Volume per atom of LiZnB2 (P-6m2) as a function of pressure

The target is a volume per atom of 10.01 Å³ for LiZnB2 (P-6m2), within 0.04 Å³. To find the pressure that gives it, runs with SevenNet-l3i5 in SevenNet 0.13.0 were made. Runs are restricted to 0, 2, 4 and 6 GPa, and no intermediate settings can be computed.

The first run, at 0 GPa, gives 10.28 Å³.

It is known that pressure lowers the volume per atom. As the current value is too high, the next setting is 2 GPa, and it gives 9.98 Å³.

This lies within the tolerance, and the search ends here.

Between the runs, interpolation gives about 1.80 GPa for exactly 10.01 Å³.